The question for MnSe (NiAs type) is which pressure gives a maximum zone-centre phonon frequency without LO shift of 246.36 cm⁻¹ within 4.00 cm⁻¹. Runs with PBEsol in VASP 6.6.1 settle it. Runs are possible only at 0, 4, 8 and 16 GPa, so the answer is limited to these settings.

The search begins at 0 GPa, which gives 200.73 cm⁻¹. Run one was made at the edge of the available settings. Its value was too low, which leaves settings on one side only. Setting 8 GPa comes next and gives 247.44 cm⁻¹. That meets the target of 246.36 cm⁻¹ within the tolerance. The search ends after two runs. An interpolation between the runs puts the exact value of 246.36 cm⁻¹ at about 7.82 GPa.